Which strain along [100] under uniaxial stress gives Li5TaO5 (C2/m) a transverse strain of 0.26 % within 0.03 %? Runs with PBE in VASP answer this. Only the settings -1.6, -0.8, +0.8 and +1.6 % are available for runs.

First run at +0.8 % gives -0.13 %. The result is too low, and a crystal that is stretched in one direction usually shrinks across it. The search therefore continues with -1.6 %, giving 0.27 %. The search is complete after two runs, as this result lies within tolerance. Interpolation between runs puts exactly 0.26 % at about -1.540 %.